This section describes how I searched 10 films that contain arsenic for an ionisation energy of 6.14 eV (within 0.05 eV), computing the ionisation energy for each candidate in turn with HSE06 in VASP. The crystal structures had been relaxed with PBEsol before these calculations. Earlier calculations provide the band gap for each candidate, as listed in the following table.

| candidate | crystal structure | film | band gap (eV) |
|---|---|---|---|
| AlGaInAs3(11-20) | P3m1 | 8.2 Å | 1.7 |
| NaAsBrF5(001) | – | 8 Å, Br at the surface | 4.5 |
| Al2BAs3(010) | – | 11 Å, As at the surface | 1.2 |
| MgGeAs2(110) | I-42d | 8.4 Å | 1.5 |
| Al3AsP2(100) | – | 8 Å, As at the surface | 2.0 |
| Al5As4P(100) | I-4m2 | 8.0 Å | 1.8 |
| Sr2Zn2SbAsF2(100) | – | 8 Å, Sb at the surface | 1.1 |
| RhAsTe(001) | P2_13 | 6.2 Å | 0.8 |
| AsP(11-20) | – | 9 Å, As at the surface | 0.6 |
| Al4AsP3(010) | Cm | 3.9 Å | 2.9 |

In earlier results for films that contain arsenic, the ones whose band gap is larger mostly have an ionisation energy that is higher. This trend, which I apply only within films that contain arsenic, guided the choice.

Starting with Al5As4P(100), I obtain 5.90 eV. Because this is too low, I picked Al3AsP2(100) next, with a larger band gap (2.0 eV). The calculation yields 6.16 eV. The search therefore ends here, with this crystal as the one sought.